The aim is to find the pressure at which the lattice parameter c of GeO2 (rutile) reaches 2.887 Å, to within 0.002 Å. Calculations with MACE-MPA-0 in MACE are used for this. The available settings are limited to 0, 4, 8, 12 and 16 GPa.

First run: 2.909 Å at 0 GPa.

So far the value is too high. It is known that pressure usually shortens the lattice parameters. Accordingly, 8 GPa is tried next and gives 2.888 Å.

That meets the target of 2.887 Å within the tolerance, and the search stops after two runs.